Here the thickness of a film with (11-20) faces is varied until the maximum atomic spin moment of CoAg (R-3m) lies within 0.006 μB of 1.911 μB. Every run uses PBE and the program SIESTA 5.4.2. Before these calculations were made, each structure was relaxed using PBEsol. Runs are available at 4, 5.3, 6.7 and 8 Å only, so the answer must be sought among these settings.

The first run, at 5.3 Å, gives 1.933 μB. The value is above the target. One run alone does not show the direction to move in, so we try 4 Å next and obtain 1.986 μB. The last step went the wrong way, so the next run is on the other side, at 6.7 Å. It gives 1.909 μB. This lies within the tolerance, so we are finished after three runs.